**Searching crystals of space group Cm that contain arsenic for a desired maximum zone-centre phonon frequency without LO shift**

Our target is a maximum zone-centre phonon frequency without LO shift of 329.77 cm⁻¹, within 10.00 cm⁻¹, among 11 crystals of space group Cm that contain arsenic. Candidates are calculated one at a time with MACE-MPA-0 in MACE. We start from the bulk modulus values of the candidates, which earlier calculations have already provided.

| candidate | bulk modulus (GPa) |
|---|---|
| Al4B2As5P | 77 |
| AlIn2As2P | 66 |
| Al4Ga2As5P | 80 |
| GaIn5As3P3 | 62 |
| Al5As4P | 87 |
| Al4In2As3N3 | 94 |
| AlIn2TlSbAs3 | 48 |
| Al2BSb2As | 69 |
| ScBAs2 | 63 |
| B6Sb5As | 118 |
| AlGa5AsP5 | 73 |

Among crystals of space group Cm that contain arsenic, a higher bulk modulus has mostly gone together with a higher maximum zone-centre phonon frequency without LO shift in earlier results. This trend guides which candidate we try next. Calculating AlIn2TlSbAs3 first, we find a maximum zone-centre phonon frequency without LO shift of 304.08 cm⁻¹. Being below the target, this calls for a candidate with a higher bulk modulus. ScBAs2, at 63 GPa, gives 809.96 cm⁻¹. To bring the result down, we pick a crystal with a lower bulk modulus, namely GaIn5As3P3 (62 GPa), and obtain 314.18 cm⁻¹. Our results, together with the rule that guided the search, narrow the bulk modulus of the wanted crystal to a window from 62 GPa to 63 GPa. No untried candidate lies in that window, so the search ends here after three runs. The closest result was 314.18 cm⁻¹ for GaIn5As3P3.